Calculations with PBEsol in VASP 6.6.1 tell us at which pressure the volume per atom of CaCO3 (R-3c) equals 11.8 Å³ within 0.1 Å³. The available runs use 0, 2.5, 5 and 7.5 GPa, and nothing lies in between.

The search begins at 0 GPa, which gives 12.2 Å³. The current result is too high. Since pressure lowers the volume per atom, the next run moves to 2.5 GPa, which gives 11.8 Å³. The search ends here, since the result matches 11.8 Å³ within the tolerance.